This search looks for the strain along [001] under uniaxial stress that gives ZnCdSnO4 (Pmma) a minimum direct gap of 0.625 eV, within 0.010 eV. All runs use PBEsol in VASP. Runs can only be done at the following settings: -1.5, 0, +1.5 and +3 %.

At +3 %, the first calculation gives 0.432 eV. With the first run at one end of the range and its value too low, the remaining choices all lie on one side. Running 0 % gives 0.569 eV. A linear estimate based on the last two runs lands at about -1.2 %. The run at the nearest setting, -1.5 %, gives 0.629 eV. With that, the result is inside the tolerance and no further runs are needed.